# Matching a target ionisation energy within films with (110) faces

The question is which of 13 films with (110) faces reaches an ionisation energy of 5.6 eV, within 0.2 eV. Each candidate is calculated in turn, with PBE0@PBE in GPAW. The crystal structures were relaxed beforehand with PBE, a different method. Known values of band gap from earlier calculations are given in the table for each candidate.

```
candidate        crystal structure                     film  band gap (eV)
SiGeO4(110)                 C222_1                   15.2 Å            6.6
Cd2As2O7(110)                 C2/m                   16.7 Å            4.2
AlB2P3(110)                 Cmc2_1                   10.3 Å            2.4
In3SbAs2(110)                    –  13 Å, Sb at the surface            1.3
AlP(110)               zinc blende                    9.7 Å            2.3
PbTe(110)                rock salt                   11.6 Å            1.3
ZrSiO4(110)               I4_1/amd                    9.4 Å            7.0
SrCa2Br2F4(110)                  –  10 Å, Br at the surface            6.2
GaSb(110)                        –  11 Å, Sb at the surface            1.6
GaAs(110)              zinc blende                   16.3 Å            1.9
Al2O3(110)                    C2/m                   11.4 Å            5.8
NbBO4(110)                I4_1/amd                    4.4 Å            5.2
NaH(110)                 rock salt                    8.5 Å            4.3
```

For films with (110) faces, earlier results link band gap and ionisation energy. A larger band gap mostly comes with a higher ionisation energy. The choice below follows this.

Run 1 is for Al2O3(110). It gives 8.2 eV.

The result is too high. Next is a crystal with a smaller band gap: AlP(110), with 2.3 eV. It gives 6.5 eV.

The last result is too high, so the search moves to a smaller band gap. PbTe(110) (1.3 eV) gives 5.2 eV.

A linear estimate places the target near a band gap of 1.6 eV. The next candidate is GaSb(110) (1.6 eV), the closest of those remaining, with a result of 5.1 eV.

The result for GaSb(110) moved away from the target. This goes against the rule of thumb. So the band gap is not all that counts. The search goes on. With the result too low, GaAs(110) is selected for its larger band gap (1.9 eV). Its calculated value is 5.6 eV.

This crystal is the one sought. The search ends.